# Screening crystals that contain ruthenium by Debye temperature

I wanted to find, among 13 crystals that contain ruthenium, one with a Debye temperature of 408.4 K give or take 6.0 K. Each candidate was calculated in turn with PET-OMat-S in UPET. I collected the volume per atom of the candidates from earlier calculations in this table:

| candidate | volume per atom (Å³) |
|---|---|
| Ru2WMo (P4/mmm) | 14.9 |
| Pt3RuSi3Ge (Pm) | 15.3 |
| MnRu3Ge4 (R3) | 14.5 |
| NiRu2 (Immm) | 12.8 |
| Al4CuRu (R-3m) | 16.6 |
| Ni2IrRuSi8 (P4/mmm) | 14.4 |
| Ni3Pd2RuSi3 (Amm2) | 12.6 |
| NiRu3 (Cu3Au type) | 13.1 |
| NiRuSi4 (P4/mmm) | 14.3 |
| Ni2PdRuGe4 (Pm) | 14.8 |
| ZnRu2Sn (P4/mmm) | 15.3 |
| TiNi2RuSi8 (P2/m) | 14.6 |
| RhRu9 (P-6m2) | 13.8 |

In earlier results for crystals that contain ruthenium, the ones with a larger volume per atom mostly had a lower Debye temperature, which is what I used here.

I started with ZnRu2Sn, which gives 356.7 K. To bring the value up, Ni2IrRuSi8 is chosen for its smaller volume per atom (14.4 Å³). Result: 372.9 K. That is too low. The next candidate has a smaller volume per atom. It is NiRuSi4, at 14.3 Å³, and it gives 405.6 K. So this crystal is the answer, after three runs.